The task: among 15 crystals of space group R-3m that contain carbon, find one with a maximum zone-centre phonon frequency without LO shift of 781.02 cm⁻¹, within 60.00 cm⁻¹. Each candidate is calculated in turn with MACE-MPA-0 in MACE 0.3.16.

The mean nearest-neighbour distance of every candidate is known from earlier calculations. Here they are.

| candidate | mean nearest-neighbour distance (Å) |
|---|---|
| Al4C3 | 1.9761 |
| TaCrC2 | 2.1114 |
| SrCN2 | 1.5923 |
| Hf5CO4 | 2.2511 |
| Zr4HfCN4 | 2.2898 |
| Al6P2C3 | 2.0950 |
| Hf3Nb2C5 | 2.2869 |
| TiV2C2 | 2.0460 |
| CdCN2 | 1.5291 |
| Ga4C3 | 2.0168 |
| Ta5W3C8 | 2.2122 |
| Ta5CN4 | 2.1862 |
| In4C3 | 2.2428 |
| Zr3NbC2N2 | 2.2870 |
| SnCN2 | 1.5784 |

Among crystals of space group R-3m that contain carbon, a larger mean nearest-neighbour distance mostly goes with a lower maximum zone-centre phonon frequency without LO shift. Earlier results show this. We use it to pick the next candidate. The first candidate is TaCrC2. Its maximum zone-centre phonon frequency without LO shift comes out at 599.87 cm⁻¹. The value is below the target. Next is Ga4C3, with a smaller mean nearest-neighbour distance of 2.0168 Å. It gives 531.77 cm⁻¹. Ga4C3 did not follow the trend. Its result lies further from the target. Clearly mean nearest-neighbour distance is only part of the picture. The search goes on. Since the value falls short, we look for a smaller mean nearest-neighbour distance. Al4C3 has 1.9761 Å, and its result is 767.70 cm⁻¹. The result matches 781.02 cm⁻¹ within the tolerance. The search among the crystals stops here.